### Which biaxial strain in the (110) plane gives KLi2BN2 (I4/mmm) the volume per atom we want?

Using LDA in Quantum ESPRESSO 7.5, I look for the biaxial strain in the (110) plane at which the volume per atom of KLi2BN2 (I4/mmm) equals 10.961 Å³, within 0.020 Å³. Runs are available at 0, +0.5, +1 and +1.5 % and at no other setting.

I begin with +0.5 %, which yields 11.013 Å³. The value so far is too high. Since stretching a crystal usually gives it more volume, I know which side to search on, and I try 0 % next. It gives 10.920 Å³. I have to stop without a setting that fits. 0 % and +0.5 % sit next to each other and bracket 10.961 Å³, but each result is outside the tolerance. Of the two, 0 % comes closest at 10.920 Å³. On a straight line between them, the target would be met at about +0.22 %.